### Finding a crystal with the right Young's modulus among crystals that contain cobalt

Here there are 12 crystals that contain cobalt, and the goal is the one whose Young's modulus comes to 93.9 GPa, within 3.0 GPa. Each candidate is calculated separately with SevenNet-0, using SevenNet 0.13.0. To start with, this is the volume per atom of each candidate from earlier calculations:

```
candidate       structure  volume per atom (Å³)
MnFeCo2              P4mm                  10.4
TiTaCo3Ru3          P-4m2                  13.3
Co3RuSi8             R-3m                  13.4
Co3NiCu2             C2/m                  11.3
Co3PdSi2Ge2            Pm                  13.2
Co2CuAg             P-6m2                  13.2
AlCoNi       half-Heusler                  13.7
Li2CoGeO4            P2/m                   9.2
Fe2CoNi              R-3m                  11.3
Ta2Co12P7             P-6                  11.4
Ca2VCoO6           P4/mmm                  11.0
Co3Rh              Cmc2_1                  11.7
```

We lean on earlier results for crystals that contain cobalt here, which show that those with a larger volume per atom mostly have a lower Young's modulus. We start with MnFeCo2, and its Young's modulus comes out as 278.1 GPa. We're above the target, so we pick AlCoNi, whose volume per atom of 13.7 Å³ is larger. That gives 93.9 GPa. So this is the crystal we were looking for.